Selecting from crystals of space group Cm that contain phosphorus by mean nearest-neighbour distance

Here the question is which of 10 crystals of space group Cm that contain phosphorus reaches a mean nearest-neighbour distance of 2.4622 Å, within 0.0200 Å. The candidates are calculated with PBEsol in VASP, one at a time. The table below gives the known mean atomic mass of each candidate.

```
candidate,mean atomic mass (u)
Al3InAs3P,56.4
Al3In3As5P,69.2
Nb2As3P,73.6
Ba2Sr2Mg2P3Cl3,58.1
Al6GaInAs2P6,42.6
AlGaSbP,62.4
KPH2SO3,19.0
AlIn4SbAs5P,84.5
TaReWP3,107.3
Al2B2SbAsP2,41.8
```

Among crystals of space group Cm that contain phosphorus, earlier results show a general pattern: where the mean atomic mass is higher, the mean nearest-neighbour distance is mostly larger as well. This helps guide the search.

Our first choice is Ba2Sr2Mg2P3Cl3, and its mean nearest-neighbour distance turns out to be 2.7094 Å. This is above the target. A lower mean atomic mass should help. Al2B2SbAsP2 has a mean atomic mass of 41.8 u, and its result is 2.1347 Å. A straight line through the last two results puts the target at a mean atomic mass of about 51.1 u. Of the remaining candidates, Al3InAs3P comes nearest, with 56.4 u, and gives 2.4280 Å. After three runs, it is worth taking stock. The rule behind the search, together with the values computed so far, places the wanted mean atomic mass between 56.4 u and 58.1 u. None of the candidates left to try has a value in that interval, so the search stops at this point. Of the crystals computed, Al3InAs3P came closest, at 2.4280 Å.